Among 10 crystals of three elements, we look for one with a minimum direct gap of 2.21 eV, within 0.10 eV. We calculate candidates one by one with SCAN in VASP. The calculations start from crystal structures that r2SCAN has already relaxed.

We already know the mean atomic mass of every candidate, as the table shows.

| candidate | structure | mean atomic mass (u) |
|---|---|---|
| BaSnO3 | I4/m | 60.8 |
| MgGeP2 | P-4m2 | 39.7 |
| ZrTi3O8 | P2/m | 30.2 |
| Al4GaSb5 | Imm2 | 78.6 |
| WMoO6 | P4/mmm | 47.0 |
| SnSiO4 | P2 | 35.1 |
| Al2InSb3 | Imm2 | 89.0 |
| HfSi3O8 | P2/m | 32.6 |
| Si3SnO8 | P2/m | 27.6 |
| Sn2OF5 | C2/m | 43.6 |

For crystals of three elements, earlier results link a higher mean atomic mass to a smaller minimum direct gap in most cases. We let this steer the search. We start with MgGeP2, whose minimum direct gap comes out at 0.53 eV. Too low. A lower mean atomic mass should help, so we try Si3SnO8 (27.6 u) and get 3.83 eV. Joining the last two results with a straight line, we expect the target near a mean atomic mass of 33.5 u. The nearest candidate left is HfSi3O8, with 32.6 u. It yields 2.28 eV. So this is the crystal we want. The search takes three runs in total.